Among 11 crystals of space group P2/m that contain arsenic, we search for one with a density of states near the Fermi level of 0.68 states/eV per atom, within 0.02 states/eV per atom, calculating each candidate in turn with PBEsol in VASP.

The following table collects the volume per atom of each candidate, as known from earlier calculations.

```
candidate  volume per atom (Å³)
Ti4Sb2AsP                 18.28
Sc4Sb2AsP                 21.57
Lu4Sb2AsP                 23.94
Cr3CoAs4                  14.80
Y4Sb2AsP                  25.58
Cr3RuAs4                  15.52
Cr3FeAs4                  14.90
MnCoAs4                   15.00
Nb2AsNO                   18.02
Al3InAs4                  19.37
CaZn2AsP                  21.19
```

Earlier data on crystals of space group P2/m that contain arsenic suggest that the volume per atom and the density of states near the Fermi level move apart: a larger volume per atom mostly comes with a lower density of states near the Fermi level. The choice of candidates follows this.

The first candidate is Y4Sb2AsP, and its density of states near the Fermi level comes out at 0.17 states/eV per atom. To raise the value, we try Nb2AsNO, with a volume per atom of 18.02 Å³, which is smaller. It returns 0.54 states/eV per atom. A linear estimate places the target at a volume per atom of about 15.16 Å³. The candidate nearest to that is MnCoAs4, at 15.00 Å³, and it gives 0.42 states/eV per atom. Against expectation, MnCoAs4 takes the result further from the target. The volume per atom clearly does not settle everything, and the search goes on. Since the value lies below the target, we choose Cr3CoAs4 for its smaller volume per atom, 14.80 Å³. Its result is 0.76 states/eV per atom. That is too high, so we pick a crystal with a larger volume per atom: Cr3FeAs4, with 14.90 Å³. It gives 0.68 states/eV per atom. With that, the search finds its crystal and ends.